At which pressure does the maximum zone-centre phonon frequency without LO shift of GaAlSb2 (P-4m2) reach 347.63 cm⁻¹, within 2.00 cm⁻¹? We answer this with a series of PBEsol calculations in Quantum ESPRESSO. Runs were possible at 0, 2, 4 and 6 GPa and at no other settings, which limits the question to these points.

At 0 GPa, the initial run gives 325.34 cm⁻¹. With the first run at a limit of the range and its value too low, the search could move in one direction only. It turned next to 4 GPa, and the result was 348.73 cm⁻¹.

The value is therefore acceptable, and the search concludes after two runs in total. By interpolation between the runs, the setting for exactly 347.63 cm⁻¹ is about 3.81 GPa.